Setting pressure to reach a chosen lattice parameter a in Ir (fcc)

The lattice parameter a of Ir (fcc) is to be brought to 3.821 Å, within 0.001 Å, by adjusting the pressure. All runs use PET-OMAD-S in UPET 0.3.1. The admissible settings are limited to 0, 2.5, 5 and 7.5 GPa.

The first run, at 7.5 GPa, gives 3.806 Å.

At this stage the result is too low. It is known that pressure usually shortens the lattice parameters. The search therefore moves to 2.5 GPa, where the value is 3.821 Å.

With this result inside the tolerance, the search stops.